The task: find which of 9 crystals of space group Cc reaches a band gap of 4.7 eV, within 0.1 eV, calculating one candidate at a time with SCAN in VASP. These calculations use structures previously relaxed with PBE.

The candidates and their known mean atomic mass are as follows:

```
candidate,mean atomic mass (u)
GeO2,34.88
AlAgSeS,61.47
HfAu2S3,111.44
NbGaBi,123.87
Au2SnS3,101.47
SiGeO4,27.45
Au2SiS3,86.37
NbSnBi,140.20
Au2PbS3,116.22
```

For crystals of space group Cc, earlier results link a higher mean atomic mass to lower values of band gap in most cases, which guides the choice of candidate. For Au2SiS3, the first candidate, the band gap is 1.7 eV. That is too low, so a crystal with a lower mean atomic mass comes next: SiGeO4, with 27.45 u. It gives 4.7 eV. The search therefore ends here with the crystal sought.